Task: find which of 9 films that contain phosphorus has an electron affinity of 4.85 eV, within 0.06 eV. The electron affinity is calculated for one candidate at a time with LDA in GPAW.

The mean nearest-neighbour distance of each candidate is known from earlier calculations and is listed below.

```
candidate        crystal structure                   film  mean nearest-neighbour distance (Å)
Ga3AsP2(010)                  Imm2                  5.8 Å                                2.358
Al2GaP3(010)                  Imm2                 17.5 Å                                2.340
BP(110)                          –  8 Å, P at the surface                                1.907
BaCuP(11-20)              P6_3/mmc                  6.1 Å                                2.529
Zn2Ge2As3P(110)                  –  8 Å, P at the surface                                2.343
CuPN2(110)                   I-42d                  7.7 Å                                1.699
Al3As2P(100)                 I-4m2                  7.9 Å                                2.374
InP(10-10)                wurtzite                  3.6 Å                                2.457
B5P3N2(110)                      –  8 Å, N at the surface                                1.729
```

The choice of candidates follows a trend seen earlier for films that contain phosphorus. Where the mean nearest-neighbour distance is larger, the electron affinity is mostly smaller.

The first candidate is Al3As2P(100). Its electron affinity comes out as 4.53 eV. Below target. The next candidate, Al2GaP3(010), has a smaller mean nearest-neighbour distance of 2.340 Å and returns 4.65 eV. Too low. Moving to a smaller mean nearest-neighbour distance, B5P3N2(110) (1.729 Å) is calculated and yields 4.86 eV. B5P3N2(110) meets the target with 4.86 eV, after three runs.